Among 10 crystals that contain tellurium, one with an effective hole mass of 0.132 mₑ, within 0.020 mₑ, is sought. Calculations with r2SCAN in VASP 6.6.1 are run one candidate at a time.

Earlier calculations give the band gap of each candidate. The table lists these values.

| candidate | structure | band gap (eV) |
|---|---|---|
| In2Ag2TeSe3 | C2 | 0.4 |
| Zn6Te4SeS | P3 | 1.3 |
| SnTe2O6 | Pa-3 | 4.3 |
| Zn3Cd5Te2Se2S4 | Cm | 0.7 |
| ZnCd6Hg3Te8Se2 | C2 | 0.5 |
| Zn2AlCuTe4 | Ama2 | 1.1 |
| CuTeCN | P6_3mc | 1.6 |
| AlGa3Ag4Te8 | C2 | 0.9 |
| Cd5Te4Se | R3m | 0.8 |
| Y2MgTe4 | P-6m2 | 1.3 |

Among crystals that contain tellurium, a larger band gap mostly goes with a larger effective hole mass. This follows from earlier results and guides the search.

The first candidate is Zn3Cd5Te2Se2S4. Its effective hole mass comes out at 0.319 mₑ. Since the value is too high, we move to a smaller band gap. The candidate is ZnCd6Hg3Te8Se2 (0.5 eV), which gives 0.129 mₑ. This crystal is the one we looked for. The search ends here.